Goal: find which of 9 crystals that contain cadmium has a Young's modulus of 69.72 GPa, within 3.00 GPa. Candidates are calculated one at a time with MACE-MPA-0+D3(BJ) in MACE.

Known mean nearest-neighbour distance of the candidates, from earlier calculations:

```
candidate,structure,mean nearest-neighbour distance (Å)
Mg4ZnCdO6,Cm,1.9855
MgZn3CdO5,R3m,1.9986
Cd4HgSe5,Cm,2.6598
ZnCd3Cl8,C2/m,2.5791
CdI2,P4_2/nmc,2.8122
HgCdSe2,Cm,2.6647
Zn3Cd2HgTe6,P3m1,2.7208
Zn2CdHgSe4,Pm,2.5085
Cd4HgS5,Cm,2.5439
```

In earlier results for crystals that contain cadmium, the Young's modulus is mostly lower where the mean nearest-neighbour distance is larger. This is used to pick candidates.

Starting with Cd4HgSe5, we obtain a Young's modulus of 30.22 GPa. The result is below the target, so the next candidate has a smaller mean nearest-neighbour distance. Mg4ZnCdO6, at 1.9855 Å, gives 102.30 GPa. Too high. We move to a larger mean nearest-neighbour distance and take Zn2CdHgSe4 (2.5085 Å), which gives 43.28 GPa. The value falls short, so we choose a smaller mean nearest-neighbour distance. MgZn3CdO5, with 1.9986 Å, gives 94.69 GPa. The search has ended without a match. The results so far and the search rule put the wanted mean nearest-neighbour distance between 1.9986 Å and 2.5085 Å, but no untried candidate falls in that range. The closest result came from MgZn3CdO5, with 94.69 GPa.